We want to know at what biaxial strain in its plane the film height of Ge2BiSbS5 (single layer) comes to 12.65 Å, give or take 0.02 Å. To find out, we run PET-OMat-S in UPET. You can pick from 0, +0.75, +1.5 and +2.25 %, and no other settings are possible for the runs.

We start at 0 % and get 12.79 Å. The first run used the setting at one end of the range, and its result was already too high. That leaves only the settings on one side, so the next run uses +1.5 %, which gives 12.59 Å.

From the last two runs, a linear estimate puts the target at roughly +1.05 %. We run at +0.75 %, as close as we can get, and obtain 12.69 Å. Between +0.75 % and +1.5 % there is no further setting to try, and neither of them lands within the tolerance of the target. Of the two, +0.75 % comes closest with 12.69 Å. If we draw a straight line between the results, 12.65 Å is reached at about +1.05 %.

Below is the full list of runs, kept in the order in which they were made.

```
strain (%),height (Å)
0,12.79
1.5,12.59
0.75,12.69
```